Finding the biaxial strain in the (001) plane that gives Li2AlNiO4 (C2/m) a chosen density of states near the Fermi level

The task was to set the biaxial strain in the (001) plane so that Li2AlNiO4 (C2/m) had a density of states near the Fermi level of 0.22 states/eV per atom, within 0.01 states/eV per atom. Calculations with PBEsol in VASP 6.6.1 answered it. We could run the calculations at -3, -1.5, 0, +1.5 and +3 % and at no other settings.

The first run was at 0 %. It gave 0.25 states/eV per atom. That was too high. One run did not show which way to go, so we tried -3 %. It gave 0.30 states/eV per atom. A linear estimate put the target at about +1.8 %. The next run used +1.5 %, the nearest setting. Result: 0.21 states/eV per atom. This was within the tolerance. The search stopped.